## Search for a given density of states near the Fermi level among crystals that contain vanadium

For 9 crystals that contain vanadium, the density of states near the Fermi level is calculated successively with WC in SIESTA until one is found with a value of 0.655 states/eV per atom, within 0.040 states/eV per atom. Each candidate's mean atomic mass has been determined previously and is shown below.

```
candidate    structure  mean atomic mass (u)
TiVN2             C2/m                  31.7
Rb2KVF6          Fm-3m                  37.5
VWN2              P3m1                  65.7
V2O5            I4/mmm                  26.0
V2S5            I4/mmm                  37.5
Nb3V3Sn2           R32                  83.6
V2Se5           I4/mmm                  71.0
VN           rock salt                  32.5
HfV2       cubic Laves                  93.5
```

For crystals that contain vanadium, the mean atomic mass and the density of states near the Fermi level have been found to rise together in most cases, which informs the selection of the next candidate. The first calculation concerns VWN2 and yields a density of states near the Fermi level of 0.854 states/eV per atom. Since the value exceeds the target, the search turns to a crystal with a lower mean atomic mass, namely V2S5 (37.5 u). The result is 0.649 states/eV per atom. The result matches the target of 0.655 states/eV per atom, so this crystal is the one sought, found after two runs.